Control of the pressure to set the band gap of GeO2 (rutile)

The target is a band gap of 1.61 eV ± 0.02 eV for GeO2 (rutile). The pressure is varied and each setting is evaluated with LDA (VWN) in FLEUR MaX-R8.1. All structures had been relaxed with PBEsol prior to these calculations. Calculations are available only at the following settings: 0, 2, 4 and 8 GPa.

Starting at 0 GPa, the calculation returns 1.42 eV.

An extreme setting was tried first. Its result was too low, which leaves only the settings on one side of it. Of these, 2 GPa is run next and gives 1.52 eV.

A linear fit to the two most recent results places the target near 3.8 GPa. At 4 GPa, the nearest setting available, the result is 1.61 eV.

As this is within tolerance of the target value, no further runs are needed.